Shear modulus screening across crystals that contain oxygen

Question: which of 12 crystals that contain oxygen has a shear modulus of 106 GPa, within 3 GPa? The shear modulus is calculated with SevenNet-l3i5 in SevenNet, one candidate at a time. Values of the volume per atom from earlier calculations are given for each candidate in the table below.

| candidate | structure | volume per atom (Å³) |
|---|---|---|
| Ba2SrZr2Nb2O12 | R-3m | 14.9 |
| ScAlO3 | R3c | 10.0 |
| ScAlO3 | Imma | 9.8 |
| Ba2SrO3 | P-3m1 | 20.5 |
| MnGeO4 | Cmmm | 9.9 |
| ScAl5WO12 | P1 | 9.8 |
| AlGaO3 | R-3 | 9.4 |
| RuGeO4 | Cmmm | 10.4 |
| Zn2AlInO5 | P6_3/mmc | 11.8 |
| Ca4AgAuO6 | C2/m | 14.3 |
| Sr2RuBiO6 | C2/m | 14.7 |
| SnSb2O6 | R3 | 15.6 |

In earlier results for crystals that contain oxygen, volume per atom and shear modulus mostly move in opposite directions, with a larger volume per atom corresponding to a lower shear modulus. Candidates are chosen accordingly. The first candidate is RuGeO4. Its shear modulus comes out as 85 GPa. Below target, so the next choice is AlGaO3, with a smaller volume per atom of 9.4 Å³. It yields 105 GPa. This crystal satisfies the tolerance for the target value 106 GPa, which ends the search after two runs.